To find the biaxial strain in the (001) plane giving LaYTaNbO8 (P2) a density of 6.554 g/cm³ (tolerance 0.008 g/cm³), a series of CHGNet 0.3.0+D3(BJ) calculations was run in the chgnet package. Calculations are available only at the following settings: -0.75, 0, +0.75 and +1.5 %.

A first calculation at -0.75 % yields 6.709 g/cm³. The current result is too high. Since stretching a crystal usually lowers its density, the next run uses +0.75 %, on the side this indicates. It gives 6.604 g/cm³. A straight line through the last two runs reaches the target at about +1.46 %. The nearest available setting is +1.5 %, which gives 6.551 g/cm³. The result is within the tolerance, so no further runs are needed. Total: three runs.